## Adjusting the biaxial strain in the (001) plane to set the mean nearest-neighbour distance of NiPd3Ge4 (Pm)

To determine at which biaxial strain in the (001) plane the mean nearest-neighbour distance of NiPd3Ge4 (Pm) comes to 2.473 Å (within 0.001 Å), we performed a series of MACE-MPA-0 calculations with MACE. Runs can be carried out only at -1.2, 0, +1.2 and +2.4 %, with no intermediate settings.

We began at +1.2 %, which yields 2.479 Å. It is known that stretching a crystal usually moves its atoms apart. As the value reached so far is too high, the search moves to the side this points to, where -1.2 % gives 2.467 Å.

According to a linear estimate from the last two runs, the target is reached at about 0.0 %. At 0 %, the closest available setting, we find 2.473 Å. This agrees with the target of 2.473 Å within the tolerance, and the search therefore ends here.